### Finding the strain along [010] under uniaxial stress that gives Ti2TaVSi4 (Pmmm) the wanted transverse strain

We seek the strain along [010] under uniaxial stress at which Ti2TaVSi4 (Pmmm) attains a transverse strain of −0.145 % to within 0.030 %, determining it through PBEsol calculations in CP2K 2026.2. In practice this question can only be addressed at -1.5, -0.75, +0.75 and +1.5 %, since these are the only settings at which runs are possible.

Starting at +1.5 %, one obtains −0.320 %. The result so far was too low, and since a crystal that is stretched in one direction usually shrinks across it, the next run used −0.75 %, which gave 0.165 %.

The last two results, joined by a straight line, point to a setting of about +0.69 %. The nearest one, +0.75 %, gives −0.162 %. This value is within the tolerance of the target, so no further runs were needed, and the search was complete after three runs.